### Adjustment of pressure to reach a specified lattice parameter b for RbPbI2Br (Pmmm)

For RbPbI2Br (Pmmm), the pressure yielding a lattice parameter b of 5.629 Å to within 0.020 Å is sought. r2SCAN calculations with VASP are used for this purpose. Runs could be performed at 0, 1.5, 3 and 6 GPa only.

An initial run at 0 GPa yields 5.826 Å. Because pressure usually shortens the lattice parameters and the current value was too high, 3 GPa was chosen for the next run, giving 5.632 Å. This result is within the tolerance, so the search was concluded.